We go through 9 sheets that contain tellurium one at a time, computing the ionisation energy with r2SCAN+D4 in VASP, until one lands within 0.050 eV of 5.307 eV. Before these calculations, another method, r2SCAN+D3(BJ), relaxes the crystal structures. Below, the table gives each candidate with its band gap from earlier calculations.

| candidate | form | band gap (eV) |
|---|---|---|
| BiSbTeSe2 | 2 layers | 0.924 |
| BiSbTe2Se | single layer | 0.952 |
| Bi2TeSe2 | 3 layers | 1.053 |
| In2Te5 | 2 layers | 1.188 |
| InTeI | 2 layers | 2.203 |
| TeSeO6 | 2 layers | 3.009 |
| Sb4Te3Se3 | 2 layers | 0.536 |
| BiSb5Te9 | single layer | 0.932 |
| BiSbTe3 | 2 layers | 0.727 |

Within sheets that contain tellurium, earlier results show that a larger band gap mostly means a higher ionisation energy. The search relies on this rule for these crystals only.

The calculation for BiSb5Te9, our first pick, gives 5.137 eV.

Since the value is too low, we try Bi2TeSe2, which has a larger band gap (1.053 eV). Result: 5.802 eV.

Too high. We pick BiSbTe2Se with a smaller band gap of 0.952 eV and obtain 5.297 eV.

This crystal is the one the search looks for, so it stops here.